Target: a volume per atom of 25.3 Å³ (within 0.7 Å³) among 11 crystals of space group P31m. Candidates are calculated one at a time with PBE using VASP 6.6.1.

Candidates listed with their known mean atomic mass:

| candidate | mean atomic mass (u) |
|---|---|
| Zn6Te3SeS2 | 77 |
| AlGa2In3As6 | 80 |
| Si5SnC6 | 28 |
| Mg2Zn3CdSe3S3 | 58 |
| AlIn3B2N6 | 40 |
| AlGa2In3Sb6 | 103 |
| AlGa2In3P6 | 58 |
| GaIn5P6 | 69 |
| B6Sb2PN3 | 32 |
| In6SbAs2P3 | 88 |
| B6As5N | 38 |

Among crystals of space group P31m, a higher mean atomic mass has mostly gone with a larger volume per atom in earlier results. The choice of the next candidate relies on this, within crystals of space group P31m only.

1. Starting with In6SbAs2P3, the calculated volume per atom is 29.1 Å³.
2. Above target, so a lower mean atomic mass is needed. Zn6Te3SeS2, at 77 u, gives 25.3 Å³.

The search stops here, since this crystal meets the target. Total: two runs.